### Selecting one of the crystals that contain lead by its effective electron mass

Among 15 crystals that contain lead, the aim is to find one whose effective electron mass is 1.492 mₑ, within 0.070 mₑ. Each candidate is calculated in turn with r2SCAN using VASP 6.6.1. The candidates and their band gap, as found in earlier calculations, are as follows.

\begin{tabular}{lr}
\hline
candidate & band gap (eV) \\
\hline
PbTeO3 (P2\_1/m) & 2.803 \\
MgCdGePbO6 (R3) & 1.008 \\
Ti2SnPb3O9 (P4mm) & 2.014 \\
MgPbSe2 (I4/mcm) & 0.345 \\
CaPb3F8 (Pm-3m) & 4.837 \\
CsPbF3 (R3c) & 3.983 \\
NiWPb2O6 (I4/m) & 2.247 \\
SnPbI2F2 (P4mm) & 2.053 \\
Zr2Pb4Sb2O13 (Imm2) & 1.923 \\
KPb2BiO6 (I-42m) & 1.157 \\
Ga2PbTe4 (Cccm) & 0.994 \\
MgZn2PbTe4 (P-4m2) & 1.054 \\
CdPbS2 (P3m1) & 1.471 \\
CdPbTe2 (R3m) & 1.180 \\
Ba2Ti3PbO9 (P-3m1) & 2.193 \\
\hline
\end{tabular}

For crystals that contain lead, earlier results suggest that the effective electron mass is mostly larger where the band gap is larger. The choice of candidates follows this trend.

The search starts with MgCdGePbO6, whose effective electron mass comes out as 0.226 mₑ.

To bring the value up, a crystal with a larger band gap is chosen: PbTeO3, at 2.803 eV. It gives 1.518 mₑ.

This is the crystal the search was looking for, found after two runs.